We look for a Young's modulus of 31.26 GPa, to within 7.00 GPa, among 16 crystals that contain gallium, calculating the candidates one by one with SevenNet-l3i5 in SevenNet. From earlier calculations, the volume per atom of each candidate is already known, and the table below lists these values.

| candidate | structure | volume per atom (Å³) |
|---|---|---|
| ScGa3Cu4O8 | P-3m1 | 11.769 |
| GaRu3 | P6_3/mmc | 14.103 |
| Ga2CO | P3m1 | 12.820 |
| GaHgSbS | R3m | 28.594 |
| Sc4AlGa3O12 | R3 | 10.840 |
| Ga4BiSb3 | P-4m2 | 30.550 |
| AlGa5P5N | Cm | 18.878 |
| Mn3GaCo3Pb | P4mm | 13.261 |
| AlGa2Sb3 | Imm2 | 29.768 |
| Ba2TaGaO6 | Fm-3m | 13.560 |
| LuGa2InO6 | P-3m1 | 12.060 |
| GaFe6Sn | P-6m2 | 13.094 |
| ZnAl2Ga2Pt | R3m | 18.091 |
| LiGa2CuSe4 | I-4 | 23.189 |
| Al2Ga2As3P | Fmm2 | 22.879 |
| Ga2In3Sb5 | C2 | 33.706 |

Within crystals that contain gallium, earlier results show the volumes per atom and Young's moduli mostly moving in opposite directions, with a larger volume per atom usually meaning a lower Young's modulus. This is what guides our choice.

1. For the first candidate, AlGa2Sb3, the calculation gives 43.71 GPa.
2. That is too high, so next comes a crystal with a larger volume per atom: Ga4BiSb3, whose volume per atom is 30.550 Å³. It gives 39.44 GPa.
3. The result is above the target, so we pick a crystal with a larger volume per atom. Ga2In3Sb5, at 33.706 Å³, gives 37.95 GPa.

This is the crystal we were looking for, and the search ends here.